**Adjusting biaxial strain in the (001) plane to set the density of Ca6GeSnO2 (P4/mmm)**

Calculations with PBEsol in VASP were used to find the biaxial strain in the (001) plane at which the density of Ca6GeSnO2 (P4/mmm) came to 3.711 g/cm³, to within 0.010 g/cm³. Runs were available for -1.2, 0, +1.2 and +2.4 %, and only for these.

The run at 0 % came first and yielded 3.643 g/cm³.

The result up to this point was too low, and stretching a crystal usually lowers its density. The search accordingly moved to -1.2 %, where the value was 3.708 g/cm³. With this the target of 3.711 g/cm³ was met within the tolerance, and the search stopped.